Screening crystals that contain tantalum by formation energy

There are 11 crystals that contain tantalum to choose from. We want one whose formation energy is -2.319 eV/atom, within 0.100 eV/atom, and we calculate one candidate at a time with PBEsol in Quantum ESPRESSO 7.5. Before we begin, it helps to see what is known. Earlier calculations give the following mean nearest-neighbour distances for the candidates.

| candidate | structure | mean nearest-neighbour distance (Å) |
|---|---|---|
| TaV2N3 | P-6m2 | 2.090 |
| NaLiTaNbO6 | R3 | 1.975 |
| TaNb3C4 | Pm-3m | 2.224 |
| TiTaIr4 | F-43m | 2.691 |
| HfTaPb2O6 | P4/mmm | 2.187 |
| Ta2O5 | Pbam | 1.864 |
| TiTaO4 | R-3m | 2.074 |
| Ta2Nb2V2C5N | Pm | 2.077 |
| Ba2TaGaO6 | Fm-3m | 2.164 |
| YTaGe2O8 | I-4m2 | 1.819 |
| Ta2NbN3 | P-3m1 | 2.212 |

A trend from earlier results guides the choice. Among crystals that contain tantalum, those whose mean nearest-neighbour distance is larger mostly have a formation energy that is higher.

First in line is TiTaIr4. The calculated formation energy is -0.272 eV/atom.

We are above the target, so the next crystal should have a smaller mean nearest-neighbour distance. TaNb3C4 fits, with 2.224 Å, and gives -0.658 eV/atom.

The value is above the target. We therefore choose Ta2O5, which has a smaller mean nearest-neighbour distance of 1.864 Å, and obtain -2.822 eV/atom.

From the last two points, a straight line gives a mean nearest-neighbour distance of about 1.948 Å for the target. We pick NaLiTaNbO6, whose mean nearest-neighbour distance of 1.975 Å is nearest, and obtain -2.645 eV/atom.

A linear estimate from the last two results points to a mean nearest-neighbour distance of about 2.179 Å. Among the remaining crystals, HfTaPb2O6 is closest at 2.187 Å, and it yields -2.346 eV/atom.

That value is near enough to the target, and we stop here with this crystal.